For TiPtSiGe (Pmc2_1), the aim is a density of 8.849 g/cm³ within 0.020 g/cm³, reached by varying the biaxial strain in the (001) plane. The runs use r2SCAN in GPAW. Calculations are available only at the settings 0, +1.5, +3 and +4.5 %.

The search begins at +4.5 %, where the result is 8.502 g/cm³. It is known that stretching a crystal usually lowers its density. As the result so far is too low, the search moves to +1.5 %, where the value is 8.744 g/cm³. By a linear estimate through the last two points, the target lies at about +0.2 %. The next run therefore uses 0 % and gives 8.859 g/cm³. This is within the tolerance, and the search ends after three runs.

The runs described above are listed below in the order in which they were performed.

```
strain (%)  density (g/cm³)
4.5                   8.502
1.5                   8.744
0                     8.859
```